Calculations with LAK in VASP were run to find the biaxial strain in the (001) plane that brought the density of MgO (rock salt) to 3.685 g/cm³ within 0.008 g/cm³. No runs could be made outside the settings -1.6, -0.8, 0, +0.8 and +1.6 %.

The starting point was -0.8 %. The result was 3.644 g/cm³. The last result was too low. The next setting, -1.6 %, was chosen on the side indicated by the fact that stretching a crystal usually lowers its density. It gave 3.684 g/cm³. This satisfied the target value, 3.685 g/cm³, within the tolerance. The search was stopped after two runs.